# Finding the pressure that gives HfTa3Si4 (Pmma) a chosen density

At what pressure does the density of HfTa3Si4 (Pmma) reach 11.264 g/cm³, to within 0.020 g/cm³? We answer this with LDA calculations in VASP. Calculations are available only at 0, 1.5, 3 and 6 GPa, so the answer has to be one of these settings.

The search opens with a run at 0 GPa, which gives 11.084 g/cm³. The value so far is too low. Since pressure raises the density, the next setting to try is 3 GPa, which gives 11.278 g/cm³. This is within the tolerance, so the search ends here.